Which of these 13 crystals that contain chlorine has a maximum zone-centre phonon frequency without LO shift of 3243.45 cm⁻¹, within 100.00 cm⁻¹? We calculate the maximum zone-centre phonon frequency without LO shift with r2SCAN+D3(BJ) in the unnamed plane-wave code, one candidate at a time. For each candidate, the volume per atom is known from previous calculations. We list these values first.

| candidate | volume per atom (Å³) |
|---|---|
| C8NCl4 (P-1) | 15.8 |
| H5C9Cl (P-1) | 10.3 |
| CaClF (P4/nmm) | 16.8 |
| Cu2GeCl6 (R-3) | 21.1 |
| Au5HCl4 (I4/mmm) | 23.6 |
| ZnCdCl4 (C2/m) | 22.9 |
| SrClF (P4/nmm) | 19.5 |
| MgCl2 (CdI2 type) | 22.0 |
| BaClF (P4/nmm) | 23.1 |
| BiCl (C2/m) | 31.4 |
| H5C9SClO (P-1) | 11.0 |
| KNa2Cl3 (Immm) | 24.5 |
| La2SeCl2F2 (R-3m) | 22.6 |

Among crystals that contain chlorine, a larger volume per atom has mostly gone with a lower maximum zone-centre phonon frequency without LO shift in earlier results. This tells us where to look first.

The search starts at BaClF, and the maximum zone-centre phonon frequency without LO shift we obtain is 288.69 cm⁻¹. That is too low, so we turn to a crystal with a smaller volume per atom: H5C9Cl, with 10.3 Å³. It gives 3207.21 cm⁻¹. This result agrees with 3243.45 cm⁻¹ within the tolerance, and the search ends with this crystal after two runs.